The target is a formation energy of -3.1190 eV/atom, within 0.1000 eV/atom. The candidates are 14 crystals of four elements. Each is calculated in turn with PBE in CP2K. Earlier calculations give the volume per atom of each candidate. The table lists these values.

| candidate | structure | volume per atom (Å³) |
|---|---|---|
| Hf2TiPb3O9 | P4/mmm | 13.72 |
| YSc2Ga3N6 | C2/m | 11.69 |
| ScGa3In4N8 | Pm | 14.41 |
| LiNiAsO4 | I-4 | 13.22 |
| LiYTeO | P3m1 | 21.61 |
| La2LuAl3O9 | Cmmm | 10.76 |
| Al3Mo3Si2Ge | C2 | 14.68 |
| ScTaGe3Pb | C2 | 19.56 |
| Ga2In2SbP3 | Cm | 25.91 |
| GaGeBiS4 | I-4m2 | 22.60 |
| GeSnTeS | R3m | 27.47 |
| Li2TaNbO6 | R-3 | 10.83 |
| K2WBr2Cl4 | I4/mmm | 29.44 |
| TaMoSi3Ge | Amm2 | 14.61 |

Earlier results for crystals of four elements show a pattern. Those with a larger volume per atom mostly have a higher formation energy. This guides the choice.

1. We start with Ga2In2SbP3. The result is -0.2334 eV/atom.
2. The value is too high. We choose La2LuAl3O9, whose volume per atom is smaller, at 10.76 Å³. It returns -3.1751 eV/atom.

The result meets -3.1190 eV/atom. So this crystal is the answer.